### Screening films that contain nitrogen for a target band gap

We go through 11 films that contain nitrogen one at a time, computing the band gap with PW91 in SIESTA, until one lands within 0.080 eV of 1.624 eV.

Earlier calculations supply the mean nearest-neighbour distance of the candidates. They appear in the following table.

```json
[
  {"candidate": "In2PN(11-20)", "crystal structure": "P3m1", "film": "5.8 Å", "mean nearest-neighbour distance (Å)": 2.2583},
  {"candidate": "LaCuNCl(11-20)", "crystal structure": "R3m", "film": "8.0 Å", "mean nearest-neighbour distance (Å)": 2.0220},
  {"candidate": "Al2PN(11-20)", "crystal structure": "R3m", "film": "3.4 Å", "mean nearest-neighbour distance (Å)": 1.9502},
  {"candidate": "TiGaN2(001)", "crystal structure": "–", "film": "8 Å, Ti at the surface", "mean nearest-neighbour distance (Å)": 2.1124},
  {"candidate": "Li2SnN2(10-11)", "crystal structure": "P-3m1", "film": "10.1 Å", "mean nearest-neighbour distance (Å)": 2.1340},
  {"candidate": "GaN(001)", "crystal structure": "–", "film": "8 Å, Ga at the surface", "mean nearest-neighbour distance (Å)": 2.1117},
  {"candidate": "Ti2CN(110)", "crystal structure": "P4/mmm", "film": "8.5 Å", "mean nearest-neighbour distance (Å)": 2.0826},
  {"candidate": "HfTiN(100)", "crystal structure": "Pmn2_1", "film": "6.3 Å", "mean nearest-neighbour distance (Å)": 2.0442},
  {"candidate": "Zr2CN(11-20)", "crystal structure": "R-3m", "film": "8.2 Å", "mean nearest-neighbour distance (Å)": 2.2235},
  {"candidate": "LaVN2F2(110)", "crystal structure": "Imma", "film": "5.3 Å", "mean nearest-neighbour distance (Å)": 1.8892},
  {"candidate": "In2BiN(110)", "crystal structure": "–", "film": "10 Å, N at the surface", "mean nearest-neighbour distance (Å)": 2.3291}
]
```

Among films that contain nitrogen, a larger mean nearest-neighbour distance mostly goes with a smaller band gap, according to earlier results. The search uses this to pick candidates.

The calculation for In2PN(11-20), our first pick, gives 0.592 eV.

Since the value is too low, we try TiGaN2(001), which has a smaller mean nearest-neighbour distance (2.1124 Å). Result: 0.000 eV.

TiGaN2(001) goes the wrong way despite its mean nearest-neighbour distance. The mean nearest-neighbour distance alone does not decide the outcome, and the search goes on. We need a higher value and turn to LaVN2F2(110), with a smaller mean nearest-neighbour distance of 1.8892 Å. It returns 1.645 eV.

This crystal fits 1.624 eV, so the search closes after three runs.